At which biaxial strain in the (001) plane does Ba2TaFeO6 (P4/mmm) have a density of 7.26 g/cm³, within 0.02 g/cm³? The calculations below, done with PET-OMat-S in UPET 0.3.1, answer this. The available settings for runs are -1.5, 0, +1.5 and +3 %, and no others.

Run one, at +3 %: 7.02 g/cm³.

The value so far is too low. Since stretching a crystal usually lowers its density, the next run was +1.5 %, which gave 7.14 g/cm³.

A linear estimate through the last two runs gives about 0.0 %. 0 % is the nearest setting there, with 7.26 g/cm³.

This lies within the tolerance of the target, which ends the search.